# Finding the biaxial strain in the (111) plane that gives Ge3N4 (I-43d) the wanted strain normal to the plane

At which biaxial strain in the (111) plane does the strain normal to the plane of Ge3N4 (I-43d) reach −0.312 %, within 0.080 %? I ran PET-OMAD-S calculations in UPET to find out. For this check, the available settings are -1.5, -0.75, +0.75 and +1.5 %, so the answer has to come from one of those.

At −1.5 % the result is 0.790 %. A crystal that is stretched in a plane usually gets thinner across it. Given that the value is too high, +0.75 % is the sensible next setting, and it gives −0.367 %.

That is within the tolerance, so the search stops here. An interpolation between runs puts exactly −0.312 % at about +0.643 %.